Finding a crystal with a chosen density among crystals that contain selenium

Among 13 crystals that contain selenium, we want one whose density comes to 2.609 g/cm³, within 0.200 g/cm³. The calculations use LDA in SIESTA, one candidate at a time. For every candidate, the mean atomic mass is known in advance:

```json
[
  {"candidate": "Ge2Se6C (C222)", "mean atomic mass (u)": 70.1},
  {"candidate": "Sc2GaInSe6 (P-6m2)", "mean atomic mass (u)": 74.8},
  {"candidate": "HgCdSe2 (P4/mmm)", "mean atomic mass (u)": 117.7},
  {"candidate": "MgSe (rock salt)", "mean atomic mass (u)": 51.6},
  {"candidate": "GaSe (R3m)", "mean atomic mass (u)": 74.3},
  {"candidate": "Zn3Cd3Te5Se (P3m1)", "mean atomic mass (u)": 104.2},
  {"candidate": "Mg3TeSeS (P3m1)", "mean atomic mass (u)": 51.9},
  {"candidate": "Ti2SeS (Imm2)", "mean atomic mass (u)": 51.7},
  {"candidate": "MgPbSeS (P3m1)", "mean atomic mass (u)": 85.6},
  {"candidate": "InAgSe2 (R-3m)", "mean atomic mass (u)": 95.2},
  {"candidate": "CoPdTe2Se2 (P2/m)", "mean atomic mass (u)": 96.4},
  {"candidate": "Zr4Te2Se3S3 (Pm)", "mean atomic mass (u)": 79.4},
  {"candidate": "KNaSe (P4/nmm)", "mean atomic mass (u)": 47.0}
]
```

Earlier results for crystals that contain selenium show that those with a higher mean atomic mass mostly have a higher density. We use this to guide our choice. The first candidate is Sc2GaInSe6, which gives 4.998 g/cm³. Since the result is too high, the next candidate should have a lower mean atomic mass. We take MgSe (51.6 u) and get 4.288 g/cm³. Too high. So we look for a lower mean atomic mass and choose KNaSe, at 47.0 u. Its result is 2.663 g/cm³. This is the one we were after, with the target of 2.609 g/cm³ met, and the search ends after three runs.